## Pressure required for a target minimum direct gap in RbGeI3 (cubic perovskite)

The question addressed is at which pressure the minimum direct gap of RbGeI3 (cubic perovskite) comes to 0.98 eV, within 0.02 eV. It is answered with HSE06@PBE calculations in GPAW. The calculations were performed on structures relaxed in advance with PBE. Runs are restricted to 0, 0.5, 1, 1.5 and 2 GPa.

A value of 1.13 eV results from the initial run at 0 GPa. 1 GPa was chosen next and gave 0.94 eV. It was selected because the first run, made at an extreme setting, gave a value that was too high, which leaves only the settings on one side. The results at 0 GPa and 1 GPa bracket the target. A run at 0.5 GPa is therefore made and yields 1.03 eV. Between the adjacent settings 0.5 GPa and 1 GPa the result passes 0.98 eV, but neither run is within the tolerance. The search therefore ends with no setting found. 0.94 eV, for 1 GPa, is the closest value, and a straight line between the two results reaches 0.98 eV at about 0.78 GPa.